The transverse strain of Be (hcp) is calculated at several values of strain along [0001] under uniaxial stress with optB88-vdW in VASP, until it reaches 0.09 % to within 0.01 %. Results can only be obtained for -2.4, -1.2, +1.2 and +2.4 %.

The search begins at −2.4 %, which gives 0.24 %. At this stage the result is too high. It is known that a crystal that is stretched in one direction usually shrinks across it, so the search moved to −1.2 %, which gave 0.10 %. The result is within the tolerance, and no further runs are needed.